## Which of the crystals of three elements reaches a chosen effective electron mass

The task is to find, among 8 crystals of three elements, a crystal with an effective electron mass of 0.24 mₑ within 0.04 mₑ. We use r2SCAN in VASP and treat the candidates one by one.

For each candidate, the minimum direct gap is already known from previous calculations. The table collects these values.

| candidate | minimum direct gap (eV) |
|---|---|
| ZrSnS4 (Imma) | 0.7 |
| LaTlSe2 (R-3m) | 2.6 |
| TiCdN2 (I-42d) | 2.9 |
| RbGeI3 (R3m) | 1.0 |
| CuSbF4 (R-3m) | 1.3 |
| NaSrSb (half-Heusler) | 2.1 |
| Zr3HfSe8 (P1) | 1.1 |
| Li3AgSe2 (R-3m) | 2.0 |

Earlier calculations on crystals of three elements reveal a trend: the crystals with a larger minimum direct gap mostly show a larger effective electron mass as well. The search follows this trend.

1. A first calculation, for CuSbF4, returns 1.15 mₑ.
2. The value lies above the target. We therefore choose ZrSnS4, with a smaller minimum direct gap of 0.7 eV, and obtain 0.27 mₑ.

This is the crystal the search looks for, and the search ends after two runs.